## Screening sheets that contain hafnium for a target work function

The study searches 12 sheets that contain hafnium for one with a work function of 5.484 eV, within 0.050 eV. We compute the work function for one candidate after another, using PBEsol in GPAW 26.7.0. Each candidate already has a calculated mean nearest-neighbour distance, shown in the table.

| candidate | mean nearest-neighbour distance (Å) |
|---|---|
| HfNbTe4 | 2.8054 |
| HfPbPBr | 2.6366 |
| ZrHfTiSe6 | 2.5862 |
| Hf2Sn2Se5S3 | 2.5925 |
| HfTiSe4 | 2.5736 |
| Hf3VS8 | 2.4504 |
| HfTaTeSeS2 | 2.5519 |
| HfNbSe4 | 2.6073 |
| Zr2HfWSe8 | 2.5970 |
| Hf3VSe7S | 2.5610 |
| HfNbS4 | 2.4792 |
| ZrHfTi2TeSe7 | 2.5869 |

Among sheets that contain hafnium, a larger mean nearest-neighbour distance mostly goes with a smaller work function, according to earlier results. The search uses this to pick the next candidate. The first candidate is Zr2HfWSe8, and its work function comes out as 5.118 eV. Too low. The next candidate, HfTaTeSeS2, has a smaller mean nearest-neighbour distance (2.5519 Å) and yields 4.831 eV. Against expectation from the mean nearest-neighbour distance, the value for HfTaTeSeS2 lies further from the target. We carry on with the search. Since the value lies below the target, we choose a smaller mean nearest-neighbour distance and calculate Hf3VS8 (2.4504 Å), which gives 5.874 eV. A linear estimate from the last two results suggests a mean nearest-neighbour distance of about 2.4884 Å. Among those left, HfNbS4 is closest with 2.4792 Å. Its result is 5.451 eV. It is the crystal the search is after, so no further candidate is checked.